# Searching among sheets that contain zirconium for a chosen band gap

Among 10 sheets that contain zirconium, the task is to identify a crystal whose band gap equals 0.96 eV within 0.10 eV. Each candidate in turn is calculated with r2SCAN+D3(BJ) in VASP. For each candidate, the mean nearest-neighbour distance is already known from earlier calculations. These values are listed below.

| candidate | form | mean nearest-neighbour distance (Å) |
|---|---|---|
| ZrTe5 | 2 layers | 2.887 |
| ZrSiTe | 2 layers | 2.777 |
| ZrSnS4 | 3 layers | 2.554 |
| ZrMo2O8 | single layer | 1.782 |
| Zr4Te5Se3 | 2 layers | 2.775 |
| ZrSnSe2S2 | single layer | 2.599 |
| ZrSe3 | 2 layers | 2.539 |
| ZrHf4S10 | single layer | 2.538 |
| ZrHf2Te2S4 | single layer | 2.612 |
| ZrPbBr6 | 2 layers | 2.685 |

For sheets that contain zirconium, it is known from earlier results that the mean nearest-neighbour distance and the band gap mostly move in opposite directions: those with a larger mean nearest-neighbour distance tend to have a smaller band gap. This served as a guide in choosing. The first candidate is ZrSnSe2S2, and its band gap comes out as 0.18 eV. Since the result lies below the target, the next candidate should have a smaller mean nearest-neighbour distance. This is ZrHf4S10, with 2.538 Å, and its calculation gives 1.57 eV. This is too high, so a crystal with a larger mean nearest-neighbour distance is tried next: ZrSnS4, whose mean nearest-neighbour distance is 2.554 Å. It gives 0.53 eV. The value falls short of the target, and the search therefore moves to a smaller mean nearest-neighbour distance. For ZrSe3, with a mean nearest-neighbour distance of 2.539 Å, the result is 0.68 eV. After four runs, the search stops here. The mean nearest-neighbour distance of the wanted crystal should lie between 2.538 Å and 2.539 Å, as follows from the results gathered so far and from the rule used to guide the search. No untried candidate has a mean nearest-neighbour distance in this range, and the nearest value found was 0.68 eV for ZrSe3.